This search covers 10 films that contain oxygen. The target electron affinity is 5.4 eV, with a tolerance of 0.2 eV. One candidate at a time is calculated with HSE06, using the unnamed code. Before these calculations, the structures were relaxed with another method. That method was LDA. The table below gives the band gap for each candidate. These values come from earlier calculations.

| candidate | crystal structure | film | band gap (eV) |
|---|---|---|---|
| TiO2(110) | rutile | 9.6 Å | 3.0 |
| CdO(10-10) | wurtzite | 15.5 Å | 1.2 |
| ScInO3(0001) | R-3 | 9.5 Å | 4.7 |
| LuTaO4(010) | Pc | 5.0 Å | 5.7 |
| La2YScO6(010) | Cm | 5.6 Å | 3.5 |
| ZrTi3O8(010) | Cmmm | 9.8 Å | 3.1 |
| LaYO3(001) | C2/m | 5.7 Å | 4.5 |
| Ga2O3(001) | C2/m | 22.3 Å | 3.0 |
| Sr2HfSnO6(100) | I4/m | 11.3 Å | 4.4 |
| CaMoO4(001) | I4_1/a | 11.1 Å | 4.8 |

Earlier results for films that contain oxygen show a pattern. Those with a larger band gap mostly have a smaller electron affinity. This guides our choice among them.

1. We start with ScInO3(0001). The calculation gives 2.7 eV.
2. The value lies below the target. So the next candidate should have a smaller band gap. We take TiO2(110), whose band gap is 3.0 eV. The result is 5.5 eV.

This value is close enough to 5.4 eV. The search is complete after two runs.